Objective: one of 9 crystals that contain magnesium with a minimum optical phonon frequency of 41.31 cm⁻¹, to within 5.00 cm⁻¹. Method: MACE-MPA-0 in MACE 0.3.16, one candidate per run. Previously calculated bulk moduli for all candidates are as follows.

```
candidate     structure  bulk modulus (GPa)
MgNiO2            Fd-3m                 167
MgSc2Al2CdO8         Pm                 157
MgZn2CdTe4        P-4m2                  39
Mg2Co3Ni3C2       P-4m2                 159
MgS            wurtzite                  55
MgMn3F8            Immm                  84
Mg2HfTiO6            R3                 150
MgCo2O3            P3m1                 140
CsMg4As2P        P4/mmm                  21
```

For crystals that contain magnesium, a higher minimum optical phonon frequency is mostly found together with a higher bulk modulus, according to earlier results. Candidates are chosen accordingly.

1. Initial candidate: Mg2HfTiO6, with 159.95 cm⁻¹.
2. This is above the target, so the next candidate has a lower bulk modulus: CsMg4As2P, with a bulk modulus of 21 GPa. It gives 29.15 cm⁻¹.
3. From a linear fit to the last two results, the target corresponds to a bulk modulus near 33 GPa. MgZn2CdTe4, at 39 GPa, is calculated next: 35.13 cm⁻¹.
4. A linear estimate in bulk modulus gives about 58 GPa. The best match left is MgS (55 GPa), with 94.35 cm⁻¹.

The search concludes with a negative result. From the values obtained and the guiding rule, the bulk modulus of the sought crystal is bounded by 39 GPa and 55 GPa. No untried candidate falls between these bounds. The closest result, 35.13 cm⁻¹, was obtained for MgZn2CdTe4, after four runs in total.